The question is which strain along [100] under uniaxial stress gives GaIn2Sb3 (Imm2) a density of 5.54 g/cm³, within a tolerance of 0.01 g/cm³. Each step is a calculation with AM05, carried out in VASP. Because runs can only be performed at 0, +1.2, +2.4 and +3.6 %, the question comes down to choosing among these settings.

The first run, at +3.6 %, gives 5.51 g/cm³.

So far the result is too low. Physics offers a guide here: stretching a crystal usually lowers its density. Following that hint, the next run uses +2.4 % and yields 5.54 g/cm³. The result sits close enough to the target to count as a hit, and the search finishes after two runs.